# Finding the biaxial strain in the (100) plane that gives Mn2HgSn (Pmmm) a chosen density

At which biaxial strain in the (100) plane does the density of Mn2HgSn (Pmmm) reach 9.611 g/cm³, within 0.020 g/cm³? We answer this with PBE calculations in the unnamed code. Our calculations admit no settings other than 0, +1.5, +3 and +4.5 %.

At 0 %, the starting point, the calculation yields 9.880 g/cm³. The value so far is too high. Since stretching a crystal usually lowers its density, the next run moves to +3 %, which gives 9.604 g/cm³. This lies within the tolerance, and the search ends after two runs. An interpolation between the runs puts the exact value of 9.611 g/cm³ near +2.92 %.